For SiS2 (CdI2 type), we search for the shear strain between [0001] and [1-100] that brings the minimum direct gap to 2.913 eV within 0.005 eV. Each run is an HSE06+D3 calculation in VASP 6.6.1. The choice is limited to 0, +2.25, +4.5 and +6.75 %. Runs at other settings are not possible.

The search begins at +6.75 %, with a result of 2.815 eV. Because the first run already sat at the end of the range and came out too low, every remaining setting lies on one side of it. We therefore continued with +2.25 % and obtained 2.881 eV.

The last two points, joined by a straight line, suggest about +0.1 %. We take the nearest available setting, 0 %, which gives 2.913 eV. This is within the tolerance, so the search ends here.

The table below lists all of the runs described above, in the order in which they were made.

| strain (%) | minimum direct gap (eV) |
|---|---|
| 6.75 | 2.815 |
| 2.25 | 2.881 |
| 0 | 2.913 |